The question is at which biaxial strain in the (0001) plane the volume per atom of Hf4Al3 (P6/mmm) reaches 20.062 Å³, within 0.080 Å³. I approached it with PET-OMat-S calculations in UPET. No settings other than 0, +1.5, +3 and +4.5 % can be used for the runs.

At 0 %, the calculation gives 19.171 Å³. At this point the result is too low. It is known that stretching a crystal usually gives it more volume, so the search moves to +3 %. This gives 19.902 Å³.

That moved toward the target without reaching it. Continuing in the same direction to +4.5 % gave 20.279 Å³. Neither +3 % nor +4.5 % gives a result within the tolerance, although the target of 20.062 Å³ lies between their results and the two are neighbouring settings. The search therefore ends with no match. The better of the two is +3 %, at 19.902 Å³, and a straight line between the results would meet the target near +3.6 %.

For reference, the table below lists all runs described above, in the order in which they were made.

```
strain (%)  volume per atom (Å³)
0                         19.171
3                         19.902
4.5                       20.279
```